## Finding a crystal with a set mean nearest-neighbour distance among crystals that contain chlorine

The question in this part is which of 14 crystals that contain chlorine has a mean nearest-neighbour distance of 1.31 Å, within 0.04 Å, where the mean nearest-neighbour distance is calculated for one candidate at a time with r2SCAN+rVV10 in the unnamed plane-wave code. The following table gives the mean atomic mass of each candidate, which was known before the search.

```
candidate          mean atomic mass (u)
Tl2SnCl6 (Fm-3m)                  82.24
CaMgCl4 (P-3m1)                   34.36
In2ICl (Amm2)                     98.00
SrBiClO2 (Cmcm)                   72.81
Ti2CCl2 (P-3m1)                   35.73
CaClF (P6_3/mmc)                  31.51
Y2Bi2SbCl (P3m1)                 125.50
TeH5C9ClO (P-1)                   17.19
KLiMnCl6 (P312)                   34.85
CaCl2 (CdI2 type)                 36.99
CaMg3Cl8 (C2/m)                   33.05
SnHCl2 (P2_1/c)                   47.65
Lu2Bi2AsCl (P3m1)                146.38
VCl2 (C2/m)                       40.61
```

For crystals that contain chlorine, earlier results indicate that a higher mean atomic mass usually goes together with a larger mean nearest-neighbour distance. This helped in deciding which candidate to try.

The first calculation was done for Y2Bi2SbCl, and the result is 3.03 Å. The value is above the target, so the search moves to a candidate with a lower mean atomic mass. This is TeH5C9ClO, whose mean atomic mass is 17.19 u, and it gives 1.29 Å. As this falls within the allowed deviation from 1.31 Å, this crystal is the one that was sought, and the search stopped here.